**Which biaxial strain in the (001) plane gives Li4VInO6 (Cm) the wanted band gap?**

Here I looked for the biaxial strain in the (001) plane that gives Li4VInO6 (Cm) a band gap of 2.431 eV, allowing a deviation of 0.007 eV. All runs used LDA in GPAW. The structures were not relaxed with the same method. That step had been done with PBEsol beforehand. Keep in mind that we can only run the calculations at -1, -0.5, 0, +0.5 and +1 %, so the answer has to be one of those settings.

The first run, at 0 %, gives 2.499 eV. The value is too high, but a single run cannot show which way the setting should change. A second run at +1 % gives 2.566 eV. A straight line through the last two runs reaches the target at about -1.01 %. The nearest setting available is -1 %, which gives 2.431 eV. This result is within the tolerance, which ends the search.